# Which pressure gives HfNb5CN5 (P3m1) the wanted lattice parameter a

Runs with PBEsol in VASP determine at which pressure the lattice parameter a of HfNb5CN5 (P3m1) equals 3.0976 Å, within 0.0020 Å. Our setup supports runs at 0, 4, 8 and 12 GPa only.

A first run at 12 GPa returns 3.0861 Å.

The current result is too low, and pressure usually shortens the lattice parameters. The next run therefore uses 8 GPa and yields 3.0974 Å. That is within the tolerance, which ends the search after two runs.